## Screening crystals that contain silver by elastic constant C33

The search covers 12 crystals that contain silver. The goal is an elastic constant C33 of 43 GPa within 4 GPa, calculated for each candidate in turn with PET-MAD-S 1.6 in UPET.

The table below lists the formation energy of each candidate, taken from earlier calculations.

| candidate | structure | formation energy (eV/atom) |
|---|---|---|
| CdAg2Au | P-3m1 | -0.0430 |
| V4Ag5 | I4/mmm | 0.2327 |
| InAg5 | R32 | -0.0165 |
| TlAgSe2 | I-42d | -0.2562 |
| SrAgSeBr | P4/nmm | -1.4651 |
| CaZrAg2Pb2 | P-62m | -0.2678 |
| Ag2AuSn | P-3m1 | 0.0906 |
| AlCuAg2 | I-4m2 | -0.0062 |
| AgIr2W | P4/mmm | -0.0052 |
| BeAgSb | P6_3mc | 0.1945 |
| CuAgBr2 | R3m | -0.4518 |
| NaAgSe | P4/nmm | -0.7503 |

For crystals that contain silver, previous calculations show that formation energy and elastic constant C33 mostly rise together. A higher formation energy thus points to a higher elastic constant C33, and we choose accordingly.

V4Ag5 comes first, with an elastic constant C33 of 165 GPa. That is too high, so the next candidate has a lower formation energy: NaAgSe, with -0.7503 eV/atom. It gives 63 GPa. Too high, so you choose SrAgSeBr, whose formation energy is lower at -1.4651 eV/atom. The calculation gives 43 GPa. The value is close enough to 43 GPa, so this crystal is the answer.